A target minimum direct gap among crystals that contain scandium

The goal is to find, among 11 crystals that contain scandium, a crystal with a minimum direct gap of 4.43 eV. A deviation of 0.20 eV is accepted. The minimum direct gap of each candidate is computed separately with vdW-DF-cx in SIESTA 5.4.2.

For each candidate, the mean nearest-neighbour distance is already available from earlier calculations. These values are collected in the following table.

| candidate | structure | mean nearest-neighbour distance (Å) |
|---|---|---|
| YSc6InN8 | Cmmm | 2.25 |
| Sc2SiGeO7 | Cm | 1.77 |
| ScAgO2 | P6_3/mmc | 2.09 |
| ScCu3Se3 | R-3 | 2.47 |
| ScInO3 | C2/m | 2.06 |
| Y2ScAlN4 | Cmmm | 2.24 |
| ScB2N3 | Cm | 1.59 |
| ScInCS | P3m1 | 2.22 |
| ScAlIn2N4 | R3m | 2.22 |
| ScGaN2 | R-3m | 2.18 |
| Sc2HfGeO7 | Cm | 1.89 |

For crystals that contain scandium, earlier results link the mean nearest-neighbour distance and the minimum direct gap. Where the mean nearest-neighbour distance is larger, the minimum direct gap is mostly smaller. This guides the selection.

Candidate one is Sc2SiGeO7. Its calculated minimum direct gap is 4.65 eV. The target is lower than this result. A candidate with a larger mean nearest-neighbour distance is therefore chosen. Sc2HfGeO7, at 1.89 Å, gives 4.49 eV. This is the crystal that was looked for. No further candidates need to be checked.